It was to be found at which share of As replaced by Sb the lattice parameter c of KMgAs (P4/nmm) comes to 8.005 Å, within 0.020 Å. For this, calculations were run with LDA in SIESTA. No runs can be made at settings other than 0, 25, 50, 75 and 100 %.

A first run was made at 25 % and gave 7.709 Å.
Too low a value was obtained, and one run does not show which way to go. A second run at 75 % gave 7.961 Å.
The direction was right but the step too short, so the search went on to 100 %, which gave 8.073 Å.
No setting was found that meets the tolerance. The target of 8.005 Å lies between the results for the neighbouring settings 75 % and 100 %, but neither is close enough. The closest is 75 %, with 7.961 Å. A straight line between the two results reaches the target at about 85 %.